# Locating a crystal of a given elastic constant C33 among crystals of two elements

We ask which of 10 crystals of two elements has an elastic constant C33 of 580.17 GPa, within 20.00 GPa, and calculate the elastic constant C33 one candidate at a time with r2SCAN in the unnamed code.

Previous calculations supply the volume per atom for each candidate, listed here.

| candidate | structure | volume per atom (Å³) |
|---|---|---|
| CdS | wurtzite | 25.40 |
| AlAu | R-3m | 16.79 |
| LaCu2 | P6/mmm | 20.62 |
| NbN | rock salt | 10.73 |
| Ta2Ni | I4/mcm | 15.45 |
| TaW7 | P-4m2 | 16.36 |
| ScS | NiAs type | 18.02 |
| SiC | P-6m2 | 10.94 |
| Mo2N | P-31m | 12.19 |
| TaC | P-62m | 12.11 |

Earlier work on crystals of two elements shows the elastic constant C33 mostly falling as the volume per atom rises, so candidates with a larger volume per atom are expected to have a lower elastic constant C33. LaCu2 comes first and gives 83.26 GPa. Since the value lies below the target, we choose a smaller volume per atom and calculate NbN (10.73 Å³), which gives 654.15 GPa. A linear estimate from the last two results suggests a volume per atom of about 12.01 Å³. Among those left, TaC is closest with 12.11 Å³. Its result is 582.56 GPa. The search therefore ends with this crystal after three runs.